# Solving for the strain along [001] under uniaxial stress at which TaW2 (Fmmm) reaches a target volume per atom

Task: find the strain along [001] under uniaxial stress that brings the volume per atom of TaW2 (Fmmm) to 16.62 Å³. The result may deviate by 0.02 Å³. We compute with EAM in LAMMPS 22 Jul 2025. Only the following settings can be computed: -2.4, -1.2, 0, +1.2 and +2.4 %.

A run at 0 % comes first. It returns 16.45 Å³. The value so far is too low. We know that stretching a crystal usually gives it more volume. The next setting is therefore +1.2 %. It gives 16.53 Å³. The linear estimate from the last two runs is about +2.5 %. We run the nearest setting, +2.4 %. The result is 16.62 Å³. This is within tolerance. The answer is +2.4 %, where the value is 16.62 Å³. The search used three runs.